The task is to find the share of P replaced by As at which Al3Ga2InP6 (Cm) has a lattice parameter b of 12.064 Å. A deviation of 0.006 Å is allowed. Each run uses GFN1-xTB in tblite. The calculations can be done only at 0, 33.3, 66.7, 83.3 and 100 %.

We start at 100 %. The result is 12.094 Å. The first run sits at one end of the available settings. Its value is too high. Settings on one side remain to be tried. Next comes 83.3 %, with a result of 12.062 Å. The value lies within the tolerance. We stop after two runs.